At which pressure does the minimum direct gap of Cd4SeS3 (P3m1) reach 2.046 eV, within 0.020 eV? I ran GLLB-SC calculations in GPAW 26.7.0 to find out. The geometries used here were relaxed with PBE first. The runs are limited to the following settings: 0, 2, 4 and 8 GPa.

Run 1 at 0 GPa comes out at 1.742 eV. First run: an extreme setting, and the value is too low. There is nothing further out in that direction, so the search moves the other way. 2 GPa gives 1.837 eV.

Drawing a straight line through the last two results puts the target near 6.4 GPa. I ran the nearest setting, 8 GPa, and got 2.045 eV. That meets the target of 2.046 eV within the tolerance. The search is finished.